Goal: the pressure at which the mean nearest-neighbour distance of SiGe5 (I-4m2) reaches 2.4045 Å, within 0.0020 Å. Calculations with PBEsol in GPAW answer this. Calculations can be run at 0, 1.5, 3 and 4.5 GPa and at no other settings.

The first result, at 0 GPa, is 2.4360 Å.

It is known that pressure usually brings the atoms closer together. With the value too high, the next setting is 3 GPa, and it gives 2.4057 Å.

This is close enough to the target, and the search ends after two runs.